At which thickness of a film with (110) faces does the minimum direct gap of GaAlAs2 (I-42d) equal 2.271 eV, within 0.006 eV? Calculations with HISS+SOC in the unnamed plane-wave code settle it. Before these calculations, the structures had been relaxed with HSE06. Only 6, 10, 14 and 18 Å can be used. Other settings are not available for runs.

The search starts at 6 Å. The result is 1.273 eV. No setting lies past the one used first. That first value was too low. The search can therefore move in one direction only. It moves to 10 Å, which gives 2.223 eV. The last step went the right way. It did not go far enough. The next run is at 14 Å. It gives 2.269 eV. This lies within the tolerance. The search took three runs.

The following table gathers every run from the text. Each appears in the order it was made.

```
thickness (Å)  minimum direct gap (eV)
6                                1.273
10                               2.223
14                               2.269
```